# Which of the crystals that contain copper had the wanted mean nearest-neighbour distance

Among 13 crystals that contain copper, one was sought with a mean nearest-neighbour distance of 2.2119 Å, within 0.0300 Å. The MACE-MPA-0 calculations, run in MACE, took one candidate at a time.

The mean atomic mass was already known for every candidate, as the table below lists.

| candidate | structure | mean atomic mass (u) |
|---|---|---|
| NbCu3Se2S2 | Cmm2 | 63 |
| InCu3O2 | Cmme | 56 |
| MgCdCu4Si2Se8 | Pm | 67 |
| LiCuSn | P6_3/mmc | 63 |
| YCuSO | Pmm2 | 50 |
| AlGaCu2O4 | P-3m1 | 36 |
| BaSrCu4B4O12 | I422 | 32 |
| Mn3Cu2AuSn2 | Pm | 91 |
| GaTlCu2S4 | I-42m | 66 |
| Al3Cu3Ru2 | P-6m2 | 59 |
| Al3NiCu | P3m1 | 41 |
| GdAl3Cu | I4mm | 60 |
| LaMnCu | Imma | 86 |

Earlier results for crystals that contain copper showed that those with a higher mean atomic mass mostly had a larger mean nearest-neighbour distance, and this guided the choice.

The first candidate was MgCdCu4Si2Se8, with a mean nearest-neighbour distance of 2.3896 Å. Since the value was above the target, Al3Cu3Ru2 was tried next, with a lower mean atomic mass of 59 u. The result was 2.4746 Å. Al3Cu3Ru2 went against the rule of thumb and moved the result away from the target. Other factors besides the mean atomic mass were at work, and the search continued. With the result too high, the next pick was YCuSO, whose mean atomic mass was lower at 50 u. It gave 2.1918 Å. This was the crystal in question, since its value lay within the tolerance of the target.